The search is for a crystal among 14 crystals of the NiAs type whose mean nearest-neighbour distance is 1.736 Å, within 0.040 Å. Candidates are calculated one at a time with rev-vdW-DF2 in Quantum ESPRESSO 7.5. The search can draw on the mean atomic mass of each candidate, already known and given in the table below.

| candidate | mean atomic mass (u) |
|---|---|
| NiSe | 68.8 |
| SiC | 20.0 |
| PbS | 119.6 |
| PbSe | 143.1 |
| BN | 12.4 |
| CdS | 72.2 |
| SnSe | 98.8 |
| BeSe | 44.0 |
| FeS | 44.0 |
| BS | 21.4 |
| BeS | 20.5 |
| GeS | 52.3 |
| GeSe | 75.8 |
| AlN | 20.5 |

Among crystals of the NiAs type, a higher mean atomic mass has mostly gone together with a larger mean nearest-neighbour distance in earlier results, and the choice of candidates follows this trend.

The first candidate is PbS, whose mean nearest-neighbour distance comes out as 2.991 Å. To bring the value down, a crystal with a lower mean atomic mass is needed. BN, with 12.4 u, gives 1.760 Å. This meets the target: BN gives 1.760 Å, close enough to 1.736 Å.